# Tuning the bulk modulus of PbTe (rock salt) by share of Te replaced by S

Goal: find the share of Te replaced by S at which PbTe (rock salt) has a bulk modulus of 45.8 GPa, within 0.7 GPa. We use PBEsol calculations in Quantum ESPRESSO 7.5. Values are available at 0, 25, 50, 75 and 100 %. Other settings have no entries.

First run: at 75 %, 56.1 GPa. This is above the target, and the direction is not yet known. The next run is at 50 % and gives 51.7 GPa. Drawing a straight line through the last two results puts the target near 16 %. The closest setting we can use is 25 %. The result is 48.2 GPa. The last two runs give a linear estimate of about 8 %. The next run is at 0 %, the nearest available setting. It gives 45.3 GPa. The target is met within the tolerance. The search ends after four runs.

The runs are listed here in the order they were made.

```
share replaced (%),bulk modulus (GPa)
75,56.1
50,51.7
25,48.2
0,45.3
```